Calculations with PBEsol, run in VASP 6.6.1, are used to find the pressure that gives Al4GaP5 (Imm2) a lattice parameter a of 3.8531 Å within 0.0010 Å. Runs can be carried out at the following settings only: 0, 0.5, 1 and 1.5 GPa.

A first run is made at 0 GPa. It gives 3.8668 Å. As pressure usually shortens the lattice parameters, and the present result is too high, the setting 0.5 GPa lies on the appropriate side. Its run gives 3.8595 Å. By a linear estimate from the last two runs, the target lies near 0.94 GPa. The closest available setting, 1 GPa, gives 3.8524 Å. The result lies within the tolerance of the target value, so the search is complete after three runs.